Our target is a uniaxial stress of 1.8 GPa for SiO2 (C2), with a tolerance of 0.2 GPa. The setting we vary is the strain along [100] under uniaxial stress, and each run uses PBE in the unnamed code. The available settings are -2, -1, +1 and +2 %. Calculations at any other setting cannot be requested.

Our first setting is -1 %. The result is -1.0 GPa.
So far the result is too low, and more stretching needs more tensile stress. The search therefore moves to +2 %, on the side that corrects this, and obtains 2.2 GPa.
The runs at -1 % and +2 % fall on either side of the target. At +1 %, which lies between them, the result is 1.1 GPa.
The search ends without a setting inside the tolerance. The target of 1.8 GPa falls between the results of +1 % and +2 %, two neighbouring settings, but neither lands close enough. The better of them is +2 %, at 2.2 GPa. Linear interpolation between the two results gives about +1.6 % for the target.